The task is to find the strain along the line at right angles to a shortest lattice vector under uniaxial stress that gives MoTeSe (single layer) a band gap of 1.746 eV within 0.007 eV. Each run is an HSE06@PBE calculation in GPAW 26.7.0. Before these calculations, the structures had been relaxed with PBE. Calculations can only be done at -0.75, 0, +0.75 and +1.5 %.

The first run is at +0.75 % and gives 1.693 eV.

This falls short of the target. A second run at +1.5 % is needed to see which way to move, and it gives 1.659 eV.

Drawing a straight line through the last two results gives roughly -0.42 %. The next run is at -0.75 %, the nearest available setting, and gives 1.759 eV.

The target lies between the results at -0.75 % and +0.75 %, so the next run is at 0 %, between the two. It gives 1.726 eV.

No available setting hits 1.746 eV within the tolerance. The target falls between -0.75 % and 0 %, and of these -0.75 % comes closest with 1.759 eV. Linear interpolation between them puts the target at roughly -0.45 %.